Using UPET with PET-OMat-S, we change the biaxial strain in the (001) plane for Co2NiRuSi8 (P2/m) until its volume per atom lies within 0.01 Å³ of 13.57 Å³. The available settings are -1, -0.5, 0, +0.5 and +1 %, and no others.

The first run, at 0 %, gives 13.61 Å³.

So far the result is too high, and stretching a crystal usually gives it more volume. The search therefore moves to -1 % and obtains 13.53 Å³.

The linear estimate from the last two runs is about -0.50 %, so the next run is at -0.5 %, the closest available setting: 13.57 Å³.

The result is close enough to 13.57 Å³, and the search ends here.